## Minimum direct gap of PbTiO3 (I4/m) as a function of biaxial strain in the (001) plane

Calculations with PBE in CP2K 2026.2 are used to find the biaxial strain in the (001) plane at which PbTiO3 (I4/m) has a minimum direct gap of 2.25 eV, within 0.01 eV. Runs are restricted to -1.5, -0.75, 0, +0.75 and +1.5 %.

The initial calculation is performed at 0 % and yields 2.32 eV. The value exceeds the target. Since the direction is not known from a single run, a second run is made at -1.5 %, giving 2.25 eV. The tolerance is met, and the search is concluded after two runs.